Among 12 crystals that contain yttrium, one with a density of 7.1 g/cm³ is sought. The tolerance is 0.1 g/cm³. Calculations use rSCAN in VASP 6.6.1 and cover one candidate per run. The candidates and their known mean atomic masses are as follows.

```
candidate         structure  mean atomic mass (u)
LaYAl2O6             P4/mmm                    38
YNi2Rh3                Cmmm                    86
YAlO3      cubic perovskite                    33
YC2                  P6/mmm                    38
YAlN2                P4/mmm                    36
YAl2N3                P-3m1                    31
Y2O3                  P-3m1                    45
YZn               CsCl type                    77
YIn               CsCl type                   102
YInN2                P4/mmm                    58
Y2Be3As4              P-6m2                    56
LaYO3                  P3m1                    55
```

Earlier results cover crystals that contain yttrium. Within this group, the density is mostly higher when the mean atomic mass is higher. This trend guides the next choice.

The search starts with YC2. The calculated density is 5.8 g/cm³. Too low. The next pick is YInN2, whose mean atomic mass is higher, at 58 u. It gives 7.0 g/cm³. Its value meets the target of 7.1 g/cm³ within the tolerance. The search stops with this crystal.